Which of 12 crystals that contain germanium has an effective electron mass of 0.46 mₑ, within 0.01 mₑ? The effective electron mass is determined for one candidate at a time with CP2K using PBE. For each of the candidates, the minimum direct gap has already been calculated in earlier work, and these values are collected in the table below.

| candidate | minimum direct gap (eV) |
|---|---|
| ZrGeO3 (Amm2) | 3.0 |
| Si2GeSnO8 (R3m) | 2.9 |
| SiGeSn2O8 (C2) | 2.5 |
| ZrSi2GeO8 (Pm) | 1.5 |
| HfSiGeSe6 (P2) | 0.6 |
| MgZn2Ge3O6 (P3m1) | 0.5 |
| MgGeP2 (I-42d) | 1.5 |
| Hf3Ge3N8 (R3) | 1.2 |
| Si2Ge3PbN8 (Pm) | 1.4 |
| HfTiGe2O6 (Pmm2) | 2.2 |
| Hf3Ge3N8 (P-6) | 1.4 |
| HfTiGe2O8 (Immm) | 1.3 |

Since earlier results for crystals that contain germanium show that those with a larger minimum direct gap mostly have a larger effective electron mass, the minimum direct gap of each candidate offered a guide to where its effective electron mass would lie.

SiGeSn2O8 is taken as the first candidate and yields 0.52 mₑ. Because the last value is too high, HfTiGe2O6 is chosen next for its smaller minimum direct gap of 2.2 eV, yielding 0.46 mₑ. As this result meets the target within the tolerance, this crystal is the one being looked for, and the search was complete after two runs.